Sought is the one among 9 crystals that contain lithium whose maximum zone-centre phonon frequency without LO shift equals 229.5 cm⁻¹ within 20.0 cm⁻¹. Each candidate is calculated in turn with PBEsol using VASP 6.6.1. The mean atomic mass, already known, is listed for each candidate below.

```
candidate	mean atomic mass (u)
SrLiO2 (P4/mmm)	31.64
LiZnAgS2 (I-4m2)	48.86
KLiTa2O6 (Pmm2)	50.39
LiHgAs3O6 (R3)	48.03
LiMgRhSn (F-43m)	63.22
RbLiS2 (P3m1)	39.13
LiPb (Fd-3m)	107.07
LiCdAs (half-Heusler)	64.76
LiAgH2 (Pmn2_1)	29.21
```

Earlier results for crystals that contain lithium show that those with a higher mean atomic mass mostly have a lower maximum zone-centre phonon frequency without LO shift. This guides the choice of candidates. The first candidate is LiMgRhSn, with a maximum zone-centre phonon frequency without LO shift of 372.4 cm⁻¹. Since the result is too high, the next candidate has a higher mean atomic mass. LiCdAs, with 64.76 u, gives 263.2 cm⁻¹. This is too high, so a crystal with a higher mean atomic mass comes next: LiPb, whose mean atomic mass is 107.07 u. It gives 218.6 cm⁻¹. With this crystal found, the search is complete after three runs.